At which share of Cl replaced by I does the longitudinal speed of sound of NaCl (rock salt) reach 4.24 km/s, within 0.20 km/s? Calculations with PET-OMAD-S in UPET are used to answer this question. Calculations are available only at the following settings: 0, 25, 75 and 100 %.

An initial run is made at 75 %, and it gives 2.98 km/s. Because the value is below the target and its trend is not yet known, the next run is placed at 25 %. It gives 3.80 km/s.

The last step went the right way but not far enough, so the next run is at 0 %, further on. It gives 4.56 km/s. Between the neighbouring settings 0 % and 25 %, the results straddle 4.24 km/s, and neither is close enough to count as a success. Of the two, 0 % comes nearer, giving 4.56 km/s. A linear estimate places the target at roughly 11 %.